The target is a band gap of 4.641 eV for TlClO4 (F-43m), with a tolerance of 0.006 eV. The biaxial strain in the (110) plane is varied between runs, each calculated with revPBE in GPAW. The geometries on which these values rest were obtained by relaxation with PBE. At settings other than 0, +0.75, +1.5 and +2.25 %, no runs could be done.

Starting at +2.25 %, one obtains 4.631 eV. The first run was made at one end of the available range of settings, and its value was too low. Only settings on one side therefore remain, and the next run, at +0.75 %, gives 4.688 eV.

Between +0.75 % and +2.25 % the result passes the target. A run at the intermediate setting +1.5 % gives 4.659 eV. No available setting meets the tolerance. The target of 4.641 eV lies between the results for the neighbouring settings +1.5 % and +2.25 %, of which +2.25 % comes closer, at 4.631 eV. A straight line through the two results reaches the target near +1.98 %.